The question is this. At which pressure does the volume per atom of SnGeSiC (Pmm2) reach 17.526 Å³, within 0.040 Å³? Calculations with PET-OMAD-S in UPET 0.3.1 will answer it. Runs are possible at 0, 1.5, 3 and 4.5 GPa, and at no other setting.

The search starts at 0 GPa, which gives 18.133 Å³.

The current value is too high. We recall that pressure lowers the volume per atom. This points to 3 GPa as the next setting, and the calculation gives 17.549 Å³.

The result is close enough to 17.526 Å³. The search is complete after two runs.